The task is to find, among 13 crystals that contain tin, a crystal with a Fermi velocity of 6.705 ×10⁵ m/s, give or take 0.200 ×10⁵ m/s. Calculations with PW91, carried out in SIESTA 5.4.2, are made for one candidate after another. Earlier calculations give the mean nearest-neighbour distance of each candidate, and these values are listed in the table below.

```
candidate,mean nearest-neighbour distance (Å)
LiMgAuSn (F-43m),2.908
PtSn (NiAs type),2.773
Cu2AuSn (P-6m2),2.555
LiPd2Sn (Heusler),2.763
Co2AuSn (P-6m2),2.489
CuPd2Sn (P-6m2),2.649
IrSn2 (fluorite),2.798
IrSn (NiAs type),2.731
SnC (rock salt),2.440
NiCuPdSn (F-43m),2.684
Ni2AuSn (P-6m2),2.543
HgSnS2 (P4/mmm),2.828
MgCdAuSn (F-43m),3.049
```

Since earlier results for crystals that contain tin show that a larger mean nearest-neighbour distance mostly goes with a higher Fermi velocity, the mean nearest-neighbour distance of each candidate serves as a guide in choosing which one to try. The first candidate is HgSnS2, and its Fermi velocity comes out as 7.801 ×10⁵ m/s. That result is too high, so a crystal with a smaller mean nearest-neighbour distance comes next: IrSn, whose mean nearest-neighbour distance is 2.731 Å. It gives 7.040 ×10⁵ m/s. The linear estimate based on the two most recent results is a mean nearest-neighbour distance of about 2.688 Å. NiCuPdSn comes closest among the remaining crystals, at 2.684 Å, and gives 6.947 ×10⁵ m/s. A linear estimate from the last two results places the target at a mean nearest-neighbour distance of roughly 2.562 Å. Among those left, Cu2AuSn, with 2.555 Å, is nearest, and its result is 9.532 ×10⁵ m/s. Cu2AuSn brings the value further from the target, contrary to the guide. The mean nearest-neighbour distance is therefore not all that counts, and the search continues. Because the last value is too high, the next candidate should have a smaller mean nearest-neighbour distance. SnC, at 2.440 Å, is chosen and yields 6.752 ×10⁵ m/s. This crystal is therefore the one the search was looking for.